The biaxial strain in the (0001) plane is sought at which the minimum direct gap of Sc2AlInO6 (R3) comes to 4.448 eV, to within 0.020 eV. Runs use LAK with VASP 6.6.1. Before these calculations, all structures had been relaxed with LDA. The entries for this crystal cover 0, +0.5, +1 and +1.5 % and no other settings.

At 0 %, the starting point, the result is 4.772 eV. A value above the target at the end of the range leaves only one direction open. The run with +1 % comes next and gives 4.523 eV. A straight line through the last two runs reaches the target at about +1.30 %. The nearest available setting, +1.5 %, gives 4.400 eV. No available setting meets the target. The neighbouring settings +1 % and +1.5 % bracket 4.448 eV, yet both results fall outside the tolerance. Setting +1.5 % comes closest with 4.400 eV, and linear interpolation places the target near +1.30 %.